The aim is to find the biaxial strain in the (0001) plane at which the mean nearest-neighbour distance of Hf2Ti3CN4 (R3m) reaches 2.163 Å, to within 0.001 Å. This is answered with PBE calculations in VASP 6.6.1. Calculations can be run only at the following settings: -3, -2, -1 and 0 %.

Run one is made at -3 % and gives 2.154 Å. The value so far is too low. Since stretching a crystal usually moves its atoms apart, the next setting lies on the side this indicates, and -1 % gives 2.172 Å.

A straight line through the last two runs reaches the target at about -2.0 %. The nearest available setting is -2 %, which gives 2.163 Å. With this the target of 2.163 Å is met to within tolerance, and no further runs are needed.

A summary of the runs, in the order in which they were undertaken, is given in the following table.

| strain (%) | mean nearest-neighbour distance (Å) |
|---|---|
| -3 | 2.154 |
| -1 | 2.172 |
| -2 | 2.163 |